Matching a required formation energy within a set of crystals that contain magnesium

Which of 13 crystals that contain magnesium has a formation energy of −0.410 eV/atom, within 0.080 eV/atom? This was determined by calculating the formation energy of one candidate at a time in MACE with MACE-MPA-0+D3(BJ).

The following table lists the previously calculated volume per atom of each candidate.

| candidate | structure | volume per atom (Å³) |
|---|---|---|
| MgSiN2 | R-3m | 8.363 |
| SrMgTi2O6 | Fm-3m | 11.608 |
| MgZnBr4 | P2/m | 25.430 |
| MgSiO3 | R-3c | 10.591 |
| MgAl2SiO6 | P-6m2 | 9.698 |
| Mg2SiSnO6 | Cm | 10.740 |
| Mg2Cd6TeSe4S3 | Cm | 27.484 |
| Mg2ZnTe2S | P3m1 | 28.522 |
| MgZnO2 | Pmn2_1 | 11.976 |
| MgZn3CdTe5 | R3m | 30.776 |
| Mg2GeSnO6 | R3 | 10.474 |
| MgGeO3 | R-3c | 11.021 |
| Mg2ZnS3 | P-3m1 | 16.590 |

Among crystals that contain magnesium, volume per atom and formation energy mostly rise together according to earlier results. This trend was used to pick the next candidate.

A first calculation for Mg2SiSnO6 yields −2.486 eV/atom.

Too low a value is obtained, so the search moves to a larger volume per atom. MgZn3CdTe5, at 30.776 Å³, gives −0.446 eV/atom.

The result lies within tolerance, so this is the crystal being searched for.